Indium-doped crystals with a given change in volume per atom

The change in volume per atom of 12 indium-doped crystals is calculated one by one with PBEsol in VASP until one comes to 1.1 % within 0.2 %. The table lists the distance to the site's neighbours of every candidate, taken from earlier calculations.

\begin{tabular}{lrrr}
\hline
candidate & crystal structure & defect & mean distance to neighbours (Å) \\
\hline
TiSn3S8 & R-3m & In-doped, cell of 24 atoms & 2.62 \\
MgZnSiO4 & I2\_12\_12\_1 & In-doped, cell of 28 atoms & 2.18 \\
Si3Sn2C & P3m1 & In-doped, cell of 24 atoms & 2.68 \\
MgF2 & P4\_2/mnm & In-doped, cell of 24 atoms & 2.24 \\
WN & P6\_3mc & In-doped, cell of 32 atoms & 2.31 \\
Co2NiS4 & spinel & In-doped, cell of 28 atoms & 2.41 \\
ZnO & P4\_2/mnm & In-doped, cell of 32 atoms & 2.09 \\
Ba2TaGaO6 & Fm-3m & In-doped, cell of 40 atoms & 2.82 \\
AlFe3 & Fm-3m & In-doped, cell of 32 atoms & 2.54 \\
TiTaAlC & P-3m1 & In-doped, cell of 32 atoms & 2.98 \\
La4Sb3 & I-43d & In-doped, cell of 28 atoms & 3.35 \\
MgH2 & rutile & In-doped, cell of 48 atoms & 2.03 \\
\hline
\end{tabular}

Within indium-doped crystals, earlier data link a larger distance to the site's neighbours with a smaller change in volume per atom in most cases. This guides the choice, and the rule is not applied beyond indium-doped crystals. In-doped La4Sb3 comes first and gives 0.3 %. The result falls short of the target. Next is In-doped TiTaAlC, whose distance to the site's neighbours is smaller at 2.98 Å, and it gives 1.0 %. The search stops here, since this crystal meets the target. Total: two runs.